The goal is the biaxial strain in the (001) plane that brings the density of SiSn7 (Cm) to 5.41 g/cm³, within 0.01 g/cm³. We calculate with PBEsol in SIESTA. A run is possible at -1.5, -0.75, 0, +0.75 and +1.5 %, and at no setting in between or beyond.

The search begins at 0 %, which gives 5.36 g/cm³.

The value so far is too low. Since stretching a crystal usually lowers its density, the search moves to -0.75 %, which gives 5.41 g/cm³. This lies within the tolerance, so the search stops.